# Finding the pressure at which Al7GaN8 (P3m1) reaches a target minimum direct gap

Using GPAW with GLLB-SC, we search for the pressure that gives Al7GaN8 (P3m1) a minimum direct gap of 5.512 eV, accepting any result within 0.010 eV of this value. As a preliminary step, the crystal structures had been relaxed with PBE, and these structures were then used unchanged. Runs are available at 0, 1.5, 3 and 4.5 GPa and at no other setting.

The search opens with a run at 0 GPa, which gives 5.302 eV. With the first run placed at the outermost setting and its result below the target, every remaining candidate lies on one side. The next step is 1.5 GPa, and it gives 5.374 eV. A linear estimate based on the two latest runs puts the target near 4.4 GPa. Running at 4.5 GPa, the nearest available setting, we obtain 5.512 eV. That is close enough to the target, so the search stops at this point, having taken three runs.